Selecting from crystals that contain scandium by electronic permittivity

The target is an electronic permittivity of 8.63, within 0.30. The candidates are 8 crystals that contain scandium. Each run uses LDA in VASP 6.6.1 on one candidate. The structures used here come from an earlier relaxation with PBE.

For each candidate, the band gap is already known from previous calculations. The table collects these values.

\begin{tabular}{lr}
\hline
candidate & band gap (eV) \\
\hline
ScAlN2 (P3m1) & 3.1 \\
ScAlInN3 (P3m1) & 1.6 \\
YScAlInN4 (Pmm2) & 1.3 \\
ScAl2InN4 (P3m1) & 1.6 \\
YSc2F9 (P-3m1) & 6.3 \\
ScF3 (ReO3 type) & 6.0 \\
YScIn2N4 (Pmm2) & 1.3 \\
ScAlP2 (P3m1) & 1.5 \\
\hline
\end{tabular}

Among crystals that contain scandium, a larger band gap mostly goes with a lower electronic permittivity. The search uses this to pick candidates.

ScF3 is calculated first. It gives 2.26. This result is too low. A crystal with a smaller band gap is therefore next. This is ScAlP2, with a band gap of 1.5 eV. It gives 9.20. This is above the target. The next crystal is ScAlInN3, whose band gap of 1.6 eV is larger. It gives 8.39. This is within the tolerance. This crystal is the one sought.